This search looks for the biaxial strain in the (0001) plane at which the volume per atom of CoCu (NiAs type) comes to 11.61 Å³, to within 0.01 Å³. MEAM calculations, run in LAMMPS 22 Jul 2025. Runs are possible only at 0, +0.5, +1 and +1.5 %.

The starting run, at +1 %, yields 11.73 Å³.

Current result: too high. Because stretching a crystal usually gives it more volume, +0.5 % is the setting to try next. The run gives 11.67 Å³.

Drawing a line through the last two results gives about 0.00 %. At 0 % the result is 11.61 Å³.

This is within tolerance of the target, so the search ends.

The table below lists every run from this entry in order of execution.

```
strain (%)  volume per atom (Å³)
1                          11.73
0.5                        11.67
0                          11.61
```